### A search among crystals that contain hafnium for a chosen c-axis product of resistivity and mean free path

Goal: a c-axis product of resistivity and mean free path of 25.0 ×10⁻¹⁶ Ω m², to within 0.7 ×10⁻¹⁶ Ω m². The candidates are 13 crystals that contain hafnium. r2SCAN calculations in the unnamed code are run for one at a time. Below is the Fermi velocity of each candidate, taken from earlier calculations.

```
candidate  structure  mean Fermi velocity (×10⁵ m/s)
HfNbC2        P4/mmm                           7.516
HfTiN2          R-3m                           6.460
Hf2CN          P-3m1                           5.838
Hf2PC          P-3m1                           3.619
HfTiB2        P4/mmm                           6.528
HfNbB2          R-3m                           6.874
HfWC2          P-3m1                           4.019
HfWSi           P3m1                           3.430
Hf2PC            R3m                           4.086
ZrHfCN        P4/mmm                           9.035
LaHfN2          R-3m                           7.166
HfNbSi2         R-3m                           4.158
Hf2C       CdI2 type                           3.585
```

The choice is guided by earlier results. In crystals that contain hafnium, a higher Fermi velocity mostly comes with a smaller c-axis product of resistivity and mean free path. The first candidate is HfWSi. Its c-axis product of resistivity and mean free path comes out at 43.8 ×10⁻¹⁶ Ω m². Above target, so the search turns to a higher Fermi velocity. HfNbB2 has 6.874 ×10⁵ m/s and gives 9.7 ×10⁻¹⁶ Ω m². Linear estimate: Fermi velocity near 5.329 ×10⁵ m/s. Of the remaining crystals, Hf2CN is closest (5.838 ×10⁵ m/s). The calculation gives 8.3 ×10⁻¹⁶ Ω m². Hf2CN did not follow the trend. Its result lies further from the target. Clearly Fermi velocity is only part of the picture. The search goes on. Since the value falls short of the target, the next candidate should have a lower Fermi velocity. This is Hf2C, at 3.585 ×10⁵ m/s, which yields 24.6 ×10⁻¹⁶ Ω m². That is close enough to 25.0 ×10⁻¹⁶ Ω m². The search ends after four runs.